Y3ScCu4 (Im-3m): finding the biaxial strain in the (001) plane for a given strain normal to the plane

Search for the biaxial strain in the (001) plane that brings the strain normal to the plane of Y3ScCu4 (Im-3m) to −2.671 %, within 0.300 %. The values are calculated with PBE in the unnamed plane-wave code. The set of possible settings is fixed. It consists of -3, -1.5, +1.5 and +3 %.

First run: +1.5 %, giving −1.401 %.

Because a crystal that is stretched in a plane usually gets thinner across it and the current value is too high, the next setting to try is +3 %. This yields −2.552 %. The tolerance is met. The search stops here.